The question: at which biaxial strain in the (0001) plane does the density of Mg4Zn3O7 (R-3m) reach 4.702 g/cm³, within 0.010 g/cm³? We answer it with MACE-MPA-0 calculations in MACE 0.3.16. The available settings are -1.2, 0, +1.2 and +2.4 %. No other values can be run.

Starting at -1.2 % gives 4.944 g/cm³.
The current result is too high. We know that stretching a crystal usually lowers its density. So we move to 0 %. The result there is 4.860 g/cm³.
Draw a straight line through the last two points. It hits the target near +2.3 %. The next run is at +2.4 % and gives 4.699 g/cm³.
The tolerance is met, and no further run is needed.